# Tuning the density of ScInO3 (R32) by biaxial strain in the (0001) plane

For ScInO3 (R32), the biaxial strain in the (0001) plane is sought that gives a density of 5.721 g/cm³ to within 0.010 g/cm³. Each setting is evaluated with MACE-MPA-0 in MACE. Because the runs were restricted to -4.5, -3, -1.5 and 0 %, intermediate settings are not considered here.

Starting at -1.5 %, the calculation returns 5.544 g/cm³. As the result is too low and stretching a crystal usually lowers its density, the search moves to -4.5 %. That run gives 5.723 g/cm³. This lies within the tolerance, and the search ends. By interpolation between the runs, the value of exactly 5.721 g/cm³ corresponds to about -4.47 %.